For Li2S (antifluorite), we look for the share of Li replaced by K at which the lattice parameter a comes to 6.42 Å, allowing a deviation of 0.08 Å. Each run uses PET-OMAD-S in UPET. Calculations are available only at the following settings: 0, 37.5, 50, 87.5 and 100 %.

To start, we try 0 %, which gives 5.65 Å. Our first choice was an extreme setting, and it produced a value that is too low. Only one side of the range is left to search. Running 50 % gives 6.73 Å. Next, a straight line through the two latest points suggests about 36 %. The nearest available choice, 37.5 %, yields 6.47 Å. Since this result is within the tolerance of the target, no further run is needed.

Each run described so far appears in the following table, in order of execution.

| share replaced (%) | a (Å) |
|---|---|
| 0 | 5.65 |
| 50 | 6.73 |
| 37.5 | 6.47 |